Here 13 crystals that contain barium are screened for a maximum zone-centre phonon frequency without LO shift of 247 cm⁻¹, within 20 cm⁻¹. The maximum zone-centre phonon frequency without LO shift of each candidate is computed separately with SevenNet-l3i5 in SevenNet.

The volume per atom of each candidate is known from earlier calculations. The following table lists these values.

| candidate | structure | volume per atom (Å³) |
|---|---|---|
| BaSi | Cmcm | 31.97 |
| BaPd2AsP | P4mm | 22.43 |
| BaZrNbPbO6 | Pmm2 | 14.73 |
| BaCaFe2O6 | P4/mmm | 12.20 |
| BaCa4Si3 | P4/mmm | 30.13 |
| Ba2TiVO6 | P4/mmm | 12.98 |
| BaCuSnSe4 | I4mm | 27.84 |
| Ba3Ti2SnO9 | P4/mmm | 13.64 |
| Ba2RuSnO6 | Fm-3m | 14.16 |
| BaMnCu2 | P4/mmm | 19.77 |
| Ba3HfNb2O9 | P4/mmm | 14.54 |
| BaSrTiSnO6 | Pmm2 | 13.63 |
| Ba3ZrRuSnO9 | Amm2 | 14.54 |

Earlier results for crystals that contain barium point to a relation between volume per atom and maximum zone-centre phonon frequency without LO shift. A larger volume per atom mostly comes with a lower maximum zone-centre phonon frequency without LO shift. The search is guided by this relation.

The first candidate is Ba3Ti2SnO9. Its maximum zone-centre phonon frequency without LO shift comes out as 665 cm⁻¹.

Since the result lies above the target, a crystal with a larger volume per atom is taken next: BaCuSnSe4, at 27.84 Å³, which gives 222 cm⁻¹.

Since the result is too low, BaPd2AsP is chosen next for its smaller volume per atom of 22.43 Å³. It yields 244 cm⁻¹.

With this result, the target of 247 cm⁻¹ is met within the tolerance. The crystal sought has thus been found.